The question is which of 14 crystals of space group I4/mcm has a maximum zone-centre phonon frequency without LO shift of 288.19 cm⁻¹, within 30.00 cm⁻¹. The maximum zone-centre phonon frequency without LO shift is calculated with PBE in the unnamed code, one candidate at a time. For each candidate, the volume per atom had already been calculated. These values are as follows.

\begin{tabular}{lr}
\hline
candidate & volume per atom (Å³) \\
\hline
LaLuO3 & 14.88 \\
LuScO3 & 12.38 \\
SrRuO3 & 12.38 \\
ZnPbS2 & 21.49 \\
HgPbS2 & 23.55 \\
ScAlO3 & 9.61 \\
SrSnO3 & 13.71 \\
MnSn2 & 19.91 \\
BePbS2 & 19.59 \\
MnGe2 & 14.80 \\
ZnPbSe2 & 24.17 \\
ScBiO3 & 13.31 \\
MnSi2 & 12.54 \\
AlInO3 & 10.27 \\
\hline
\end{tabular}

Earlier results for crystals of space group I4/mcm show that those with a larger volume per atom mostly have a lower maximum zone-centre phonon frequency without LO shift, and this trend guided the choice. The search begins with SrSnO3, which gives 707.64 cm⁻¹. This is too high, so a crystal with a larger volume per atom is taken next: ZnPbS2, with a volume per atom of 21.49 Å³. It gives 301.38 cm⁻¹. This crystal is therefore the one that was sought, and the search ended there.